We search 12 crystals of space group P4/mmm that contain oxygen for an elastic constant C12 of 118.1 GPa, within 6.0 GPa, with one rigid-ion Morse calculation in LAMMPS per candidate. From earlier calculations, the candidates have the following mean nearest-neighbour distances.

| candidate | mean nearest-neighbour distance (Å) |
|---|---|
| SrCaGe2O6 | 2.0405 |
| Ba2CaTi3O9 | 2.1221 |
| Ca3ZrTi2O9 | 2.1014 |
| Ba2CaSn3O9 | 2.2026 |
| Ca3MgO4 | 2.2669 |
| Ba2GeSnO6 | 2.1291 |
| BaTiAl2O6 | 2.0156 |
| BaSrZrSnO6 | 2.2309 |
| CaTi2ZnO6 | 2.0729 |
| SrTiAl2O6 | 2.0028 |
| BaSr2Zr3O9 | 2.2551 |
| CaTiAl2O6 | 1.9802 |

For crystals of space group P4/mmm that contain oxygen, earlier results indicate that the elastic constant C12 is mostly lower where the mean nearest-neighbour distance is larger. This guides the choice.

First, Ca3MgO4 is calculated, giving 109.5 GPa. Since the result is too low, we turn to a smaller mean nearest-neighbour distance and take BaSrZrSnO6 (2.2309 Å). It gives 85.2 GPa. BaSrZrSnO6 moved away from the target despite the rule of thumb, showing that the mean nearest-neighbour distance does not decide alone. The search continues. A smaller mean nearest-neighbour distance should raise the result, so Ba2CaSn3O9 (2.2026 Å) is calculated next, giving 97.2 GPa. From the last two results, a straight line suggests a mean nearest-neighbour distance of about 2.1533 Å. Ba2GeSnO6, with 2.1291 Å, is nearest among the rest and gives 116.8 GPa. This is the crystal sought, and the search ends.